The band gap of Cs2HF (R-3m) is to reach 2.94 eV within 0.01 eV. The strain along [0001] under uniaxial stress needed is found by calculations with PBEsol in FLEUR MaX-R8.1. Structures were relaxed beforehand with PBE. Only the settings -1.2, 0, +1.2 and +2.4 % are available for runs.

First run at -1.2 % gives 3.07 eV. 0 % is tried next, as the first run, made at the outermost setting, came out too high and left settings on one side only. Result: 3.03 eV. A straight line through the last two runs reaches the target at about +2.7 %. The nearest available setting, +2.4 %, gives 2.94 eV. The search is complete after three runs, as this result lies within tolerance.